The question for ZrGeTe (P4/nmm) is at which strain along [001] under uniaxial stress its uniaxial stress reaches −1.869 GPa, within 0.300 GPa. We answer it with PBE+D3(BJ) calculations in the unnamed code. The setup allows runs at -2.4, -1.2, +1.2 and +2.4 % only, and nothing in between.

The search begins at +2.4 %, with a result of 1.637 GPa. Our current value was too high. Physics helps here: more stretching needs more tensile stress. That fixes the side of the next setting, −1.2 %, and the run there gave −1.883 GPa. That result falls inside the tolerance, and the search ends after two runs. Between the runs, an interpolation suggests that −1.869 GPa would be hit at about −1.19 %.